The task is to find which of 12 crystals of three elements reaches a density of 4.9 g/cm³ ±0.2 g/cm³. Candidates are run one by one with revTPSS in VASP. The mean atomic mass is already known for each candidate:

```
candidate	mean atomic mass (u)
AlInP2 (P3m1)	50.9
CaTiO3 (cubic perovskite)	27.2
AlAgSe2 (I-42d)	73.2
ZrTiO4 (I4_1md)	33.8
SrZn2P2 (P-3m1)	56.1
Hf2CN (P4/mmm)	95.7
MoSiN2 (P4/mmm)	38.0
Nb2AlC (P6_3/mmc)	56.2
HfSnO4 (Cmmm)	60.2
Mg3CdO4 (Pm)	31.2
NbTl3Se4 (I-43m)	127.7
Hg2TeSe (P3m1)	151.9
```

Earlier results for crystals of three elements show that a higher mean atomic mass mostly goes with a higher density, which guides the choice here.

I started with Nb2AlC. Its density comes out as 6.5 g/cm³. Above the target. A lower mean atomic mass is tried with ZrTiO4 (33.8 u), which gives 4.8 g/cm³. This crystal fits, so the search stops.